## Finding the strain along [001] under uniaxial stress that gives La4Cu2AgHgSb8 (I-42m) its target volume per atom

This memo tracks a search: for La4Cu2AgHgSb8 (I-42m), what strain along [001] under uniaxial stress brings the volume per atom to 26.03 Å³ within 0.02 Å³? Each run uses PET-MAD-S 1.6 in UPET 0.3.1. We can run the calculations at -3, -2, -1 and 0 % and at no other settings.

Starting point: 0 %, which gives 26.15 Å³. So far the result is too high. We know that stretching a crystal usually gives it more volume, so that points to −1 % as the next setting. It gives 26.03 Å³. Good enough: it is inside the tolerance band around 26.03 Å³, so no further runs are needed.